A target density of states near the Fermi level among crystals of space group P6_3/mmc that contain boron

The task is to find, among 8 crystals of space group P6_3/mmc that contain boron, one whose density of states near the Fermi level is 0.213 states/eV per atom, within 0.020 states/eV per atom. Candidates are calculated one after another with PBEsol in the unnamed code.

For each candidate, the mean nearest-neighbour distance from earlier calculations is listed here.

\begin{tabular}{lr}
\hline
candidate & mean nearest-neighbour distance (Å) \\
\hline
Zr2RuB & 2.4737 \\
RuB2 & 1.9568 \\
OsB2 & 1.9706 \\
ReB2 & 1.9524 \\
Ti2InB & 2.3968 \\
Ru2B3 & 2.0436 \\
Ti2AlB & 2.3540 \\
IrB2 & 2.0219 \\
\hline
\end{tabular}

Earlier results for crystals of space group P6_3/mmc that contain boron point to a trend. A larger mean nearest-neighbour distance mostly comes with a higher density of states near the Fermi level, so we pick candidates accordingly.

The calculation for Zr2RuB, our first candidate, gives a density of states near the Fermi level of 0.853 states/eV per atom. That result is too high, so a crystal with a smaller mean nearest-neighbour distance comes next: ReB2, whose mean nearest-neighbour distance is 1.9524 Å. It gives 0.210 states/eV per atom. This is the crystal we were looking for, so the search ends here.